# Shear strain between [11-20] and [1-100] and the mean nearest-neighbour distance of TiMoSiC (R3m)

This section asks one question. What shear strain between [11-20] and [1-100] gives TiMoSiC (R3m) a mean nearest-neighbour distance of 2.2468 Å, within 0.0007 Å? Runs with PET-OMat-S in UPET 0.3.1 settle it. We can compute results at 0, +1.2, +2.4 and +3.6 %, and at no other setting.

At 0 %, the first run yields 2.2519 Å. The search started from an extreme setting. That run gave a value that was too high. All remaining settings therefore lie on one side. The next choice was +2.4 %, which gave 2.2425 Å.

The last two runs suggest, on a straight line, about +1.3 %. So the next run is at +1.2 %, the nearest setting. It gives 2.2465 Å. The value falls within the tolerance. The search took three runs in all.